Target: a maximum atomic spin moment of 2.37 μB for Ca2FeMoBi4 (P-4m2), within 0.01 μB. The setting varied is pressure, and each run is carried out with PBE in VASP. Only the settings 0, 1.5, 3, 4.5 and 6 GPa are available for runs in this workflow.

The first run, at 0 GPa, gives 2.49 μB. The first run used a setting at the end of the available range, and its result was too high. Only settings on one side therefore remain, and the next to try is 1.5 GPa, which gives 2.45 μB. A linear estimate from the last two results puts the target at roughly 4.5 GPa, so the next run is at 4.5 GPa. It gives 2.40 μB. Drawing a straight line through the two most recent points suggests about 6.3 GPa. The closest setting that can be used is 6 GPa, yielding 2.37 μB. As this falls within the tolerance, the search is complete after four runs.